Candidate by candidate, r2SCAN+rVV10 calculations in the unnamed plane-wave code test 13 crystals that contain hafnium for a longitudinal speed of sound within 0.100 km/s of 5.179 km/s. From earlier calculations, the mean nearest-neighbour distance of each candidate is known. The values are as follows.

| candidate | mean nearest-neighbour distance (Å) |
|---|---|
| CaHfAl2O6 (P4/mmm) | 1.96 |
| HfN (rock salt) | 2.26 |
| SrHfAl2O6 (P4/mmm) | 1.97 |
| Sr2HfGeO6 (Fm-3m) | 2.08 |
| HfGeSn2O8 (Pm) | 1.97 |
| MgHfAl2O6 (P4/mmm) | 1.94 |
| Sr2HfPbO6 (Fm-3m) | 2.23 |
| HfTiPb2O6 (P4mm) | 2.04 |
| MgHf2ZnO6 (R3) | 2.03 |
| HfAl2SnO6 (P4/mmm) | 1.97 |
| Lu2Hf2O7 (Fd-3m) | 2.11 |
| HfAl2PbO6 (P4/mmm) | 1.98 |
| HfIr3 (Cu3Au type) | 2.78 |

Earlier data on crystals that contain hafnium suggest that the mean nearest-neighbour distance and the longitudinal speed of sound move apart: a larger mean nearest-neighbour distance mostly comes with a lower longitudinal speed of sound. The choice of candidates follows this.

HfGeSn2O8 goes first, with a longitudinal speed of sound of 6.080 km/s.

To bring the value down, we try Lu2Hf2O7, with a mean nearest-neighbour distance of 2.11 Å, which is larger. It returns 5.788 km/s.

That is too high, so we pick a crystal with a larger mean nearest-neighbour distance: Sr2HfPbO6, with 2.23 Å. It gives 5.939 km/s.

Against expectation, Sr2HfPbO6 takes the result further from the target. The mean nearest-neighbour distance clearly does not settle everything, and the search goes on. Since the value lies above the target, we choose HfN for its larger mean nearest-neighbour distance, 2.26 Å. Its result is 6.105 km/s.

Here the rule of thumb fails: HfN lands further from the target, and the mean nearest-neighbour distance proves only a rough guide. The search continues. To bring the value down, we try HfIr3, with a mean nearest-neighbour distance of 2.78 Å, which is larger. It returns 5.125 km/s.

The result meets the target of 5.179 km/s, so this crystal is the answer.